**The strain along [001] under uniaxial stress that gives BaSrZrTiO6 (F-43m) a chosen minimum direct gap**

The target is a minimum direct gap of 2.40 eV for BaSrZrTiO6 (F-43m), within 0.01 eV. The setting to vary is strain along [001] under uniaxial stress. Each run uses PBEsol in Quantum ESPRESSO. The settings at which a calculation may be performed are restricted to 0, +1.5, +3 and +4.5 %.

The search begins at +3 %. There the value is 2.29 eV.

The result falls short of the target. A second run is needed to find the direction. At 0 % the value is 2.40 eV.

This result is within the tolerance. In total the search used two runs.